Search of crystals of two elements for a wanted Debye temperature

The question was which of 10 crystals of two elements has a Debye temperature of 295.6 K, within 10.0 K. The Debye temperature was calculated with LAK in VASP, for one candidate at a time. The table below gives the mean nearest-neighbour distance for each candidate, as obtained in earlier calculations.

```
candidate	structure	mean nearest-neighbour distance (Å)
BN	zinc blende	1.571
GaN	zinc blende	1.975
HfN	rock salt	2.274
ZrO2	fluorite	2.224
NaBr	rock salt	2.936
Mg3Sb2	P-3m1	2.910
HfC	rock salt	2.331
AlP	zinc blende	2.380
GaP	wurtzite	2.390
ZrN	rock salt	2.314
```

The candidates were chosen with the help of earlier results for crystals of two elements, in which a larger mean nearest-neighbour distance mostly goes together with a lower Debye temperature. First, BN was calculated, with a result of 1957.8 K. The result exceeded the target, and NaBr, whose mean nearest-neighbour distance was 2.936 Å, was chosen for its larger mean nearest-neighbour distance. It gave 290.6 K. The target of 295.6 K is met within the tolerance, so this crystal is the one that was sought.